Our target is a band gap of 1.21 eV, with a tolerance of 0.20 eV. The candidates are 12 crystals of three elements. We compute their band gaps one by one with G0W0@PBEsol in VASP. The geometries used here come from an earlier relaxation with r2SCAN.

For all candidates, the mean atomic mass is known in advance. The values are as follows.

```
candidate         structure  mean atomic mass (u)
SrTiO3     cubic perovskite                    37
NaNbO3                 Amm2                    33
ZrRuTe         half-Heusler                   107
MgPbSe2              P6_3mc                    97
AlIn3N4                  Pm                    53
Sc3InO6                  Pm                    35
K2PtBr6               Fm-3m                    84
Ru4Si3Ge                 R3                    70
NaPF6                 Fm-3m                    21
NaBiO3                  R3c                    56
TlBiS2                 R-3m                   119
HfGeO4               P4/nbm                    53
```

We can use a trend found in earlier results for crystals of three elements. In these crystals, the band gap is mostly smaller where the mean atomic mass is higher. That guides our choice.

We start with NaPF6. The calculation gives 12.62 eV. The result exceeds the target. The next candidate should have a higher mean atomic mass. We take TlBiS2, whose mean atomic mass is 119 u, and obtain 0.82 eV. We draw a straight line through the last two results. It reaches the target near a mean atomic mass of 116 u. The closest candidate left is ZrRuTe (107 u), which gives 1.18 eV. The result agrees with the target 1.21 eV within the tolerance. The search ends with this crystal after three runs.